The density of Si (diamond) as a function of share of Si replaced by Ge

Using PBE in GPAW 26.7.0, I searched for the share of Si replaced by Ge that brings the density of Si (diamond) to 2.3 g/cm³, within 0.1 g/cm³. Runs can be done at 0, 25, 62.5, 87.5 and 100 % and at no other setting.

The first run, at 87.5 %, gave 4.7 g/cm³.

The value is too high, and one run alone does not show the direction. A second run at 62.5 % gave 4.1 g/cm³.

Closer, but not yet there. Going further, to 25 %, gave 3.1 g/cm³.

The value moved the right way, not far enough. At 0 %, further on, I got 2.3 g/cm³.

Since this lies within the tolerance, no further runs were needed. The search took four runs in total.